Goal: the strain along [010] under uniaxial stress that brings the uniaxial stress of TiSnS4 (Imma) to 0.30 GPa, within 0.06 GPa. Each run is a calculation with PBE in VASP 6.6.1. The setup allows runs at -1, -0.5, +0.5 and +1 %, with no settings in between or beyond these.

The run at −1 % comes out at −0.59 GPa. So far the result is too low. It is known that more stretching needs more tensile stress. That points to +0.5 % as the next setting, and it gives 0.28 GPa. That is close enough to the target of 0.30 GPa, and the search stops after two runs.